The task is to find, among 11 crystals of space group P3m1 that contain arsenic, one whose elastic constant C12 is 41 GPa, within 1 GPa. I calculate candidates one by one with PBE in VASP 6.6.1.

Earlier calculations give the mean nearest-neighbour distance for each candidate, listed below.

\begin{tabular}{lr}
\hline
candidate & mean nearest-neighbour distance (Å) \\
\hline
Al2BAs3 & 2.287 \\
Ga2BAs3 & 2.286 \\
InBAsN & 1.854 \\
B4AsPN2 & 1.716 \\
Cd2AsI & 2.714 \\
AlGaSbAs & 2.556 \\
Al3SbAsP & 2.473 \\
Cd2AsCl & 2.650 \\
Cd2AsBr & 2.676 \\
Ga3AlAs4 & 2.484 \\
AlGa5As2P4 & 2.375 \\
\hline
\end{tabular}

I let earlier results for crystals of space group P3m1 that contain arsenic guide the choice. In those, the elastic constant C12 is mostly lower where the mean nearest-neighbour distance is larger. Cd2AsI goes first, at 28 GPa. The value is too low. Next is Ga3AlAs4, with a smaller mean nearest-neighbour distance of 2.484 Å, and it gives 39 GPa. Going by a straight line through the last two results, the target lies near a mean nearest-neighbour distance of 2.442 Å. The closest remaining candidate is Al3SbAsP, at 2.473 Å, which gives 38 GPa. Al3SbAsP goes the wrong way, contrary to the rule of thumb. The mean nearest-neighbour distance alone does not decide the result. Since the result lies below the target, I pick AlGa5As2P4, whose mean nearest-neighbour distance is smaller at 2.375 Å. It gives 36 GPa. With AlGa5As2P4, the result gets worse instead of better, so the mean nearest-neighbour distance does not settle everything. Since the result lies below the target, I pick Ga2BAs3, whose mean nearest-neighbour distance is smaller at 2.286 Å. It gives 41 GPa. That is within the tolerance, so this is the crystal the search was for.